We searched 11 single layers for an ionisation energy of 7.874 eV (within 0.080 eV). The ionisation energy of each candidate was computed in turn with PBEsol+D3 in GPAW. All structures were taken from an earlier relaxation with PBE+D3(BJ). We start from the band gap values of the candidates, which earlier calculations have already provided.

```
candidate	band gap (eV)
Sb2Te2Se	0.7
Bi2TeSe2	1.1
AlB3P2N2	1.6
GeS2	1.4
InBr3	2.9
Mg2SnBr6	2.8
SnS2	1.5
InBiSe3	0.6
SiS2	3.2
Mg2BrCl3	5.5
BaSnF4	4.2
```

In earlier results for single layers, candidates with a larger band gap mostly also had a higher ionisation energy, so we let the band gap steer the search. The first candidate is Sb2Te2Se, with an ionisation energy of 4.801 eV. This is too low, so we turn to a crystal with a larger band gap: Mg2BrCl3, whose band gap is 5.5 eV. It gives 7.864 eV. The result falls within the tolerance, so this is the crystal the search was after.